A sequence of runs with PBE+D3(BJ) in GPAW 26.7.0 is carried out to identify the pressure at which the volume per atom of NbWMo2S8 (Pmm2) equals 16.2 Å³ within 0.1 Å³. The settings considered here are restricted to 0, 1.5, 3 and 6 GPa.

An initial run is made at 0 GPa and results in 17.5 Å³. It is known that pressure lowers the volume per atom. With the current value too high, the calculation was therefore repeated at 1.5 GPa, which yielded 17.1 Å³.

From a straight line through the two most recent results, the target is expected at about 4.9 GPa. The run is made at 6 GPa, the nearest available setting, and gives 16.2 Å³. The target is thus reached within the tolerance, and the search was completed after three runs.